Target: a mean nearest-neighbour distance of 3.076 Å for GeSnTe2 (R-3m), with a tolerance of 0.002 Å. We vary the biaxial strain in the (0001) plane and calculate each case with MACE-MPA-0 in MACE. Any run has to use one of 0, +1.2, +2.4 and +3.6 %. Settings in between are not available.

At +2.4 % the result is 3.088 Å. We are too high at the moment. We know that stretching a crystal usually moves its atoms apart. That points to +1.2 %, which gives 3.076 Å. This is close enough to 3.076 Å, within the tolerance. The search ends after two runs.